### Pressure needed to reach a target lattice parameter a in SiSnPb2Sb4 (I-4)

We look for the pressure at which the lattice parameter a of SiSnPb2Sb4 (I-4) equals 8.248 Å, allowing a tolerance of 0.010 Å. The answer comes from calculations with r2SCAN in VASP 6.6.1. Keep in mind that runs exist only for 0, 1.5, 3 and 4.5 GPa, so the answer must be one of these settings.

We begin at 0 GPa, where the calculation gives 8.356 Å. The value so far is too high. Since pressure usually shortens the lattice parameters, the next setting to try is 3 GPa, which gives 8.223 Å. Since the target falls between the values at 0 GPa and 3 GPa, we try 1.5 GPa, which lies between them, and obtain 8.288 Å. Between 1.5 GPa and 3 GPa, two adjacent settings, the computed value passes 8.248 Å, but neither result is within the tolerance. 3 GPa is the closer one, with 8.223 Å. Interpolating linearly, the target would be reached at about 2.4 GPa.

The table below lists every run described above, in the order in which it was carried out.

| pressure (GPa) | a (Å) |
|---|---|
| 0 | 8.356 |
| 3 | 8.223 |
| 1.5 | 8.288 |